## Finding the biaxial strain in the (100) plane that gives BaSrNb2O6 (P4/mmm) a chosen mean nearest-neighbour distance

The mean nearest-neighbour distance of BaSrNb2O6 (P4/mmm) is to be brought to 2.2168 Å, within 0.0010 Å, by choosing the biaxial strain in the (100) plane. PBE calculations in Quantum ESPRESSO are used. Calculations are available only at 0, +1, +2 and +3 %.

The first run, at 0 %, gives 2.2057 Å.

The result so far was too low. Since stretching a crystal usually moves its atoms apart, the next run used +1 %. It gave 2.2166 Å.

The result lies within the tolerance. No further runs were needed.